## Search over the share of Na replaced by Li for a target product of resistivity and mean free path of Na (hcp)

The aim is a product of resistivity and mean free path of 9.704 ×10⁻¹⁶ Ω m² for Na (hcp), within 0.200 ×10⁻¹⁶ Ω m². The share of Na replaced by Li required is searched for with PBEsol in VASP. Calculations are available for 0, 33.3, 83.3 and 100 % only.

The search is started at 83.3 %, which gives 11.181 ×10⁻¹⁶ Ω m². The value is too high. Since one run does not show which way to go, a second run is made at 0 %, giving 13.910 ×10⁻¹⁶ Ω m². The direction was wrong, so the setting is changed to 100 %, on the opposite side. At 100 %, 9.702 ×10⁻¹⁶ Ω m² is obtained. With this, the tolerance is satisfied. In total, three runs were made.

Each run described above is listed in the table, in order of execution.

```
share replaced (%)  resistivity × mean free path (×10⁻¹⁶ Ω m²)
83.3                                                    11.181
0                                                       13.910
100                                                      9.702
```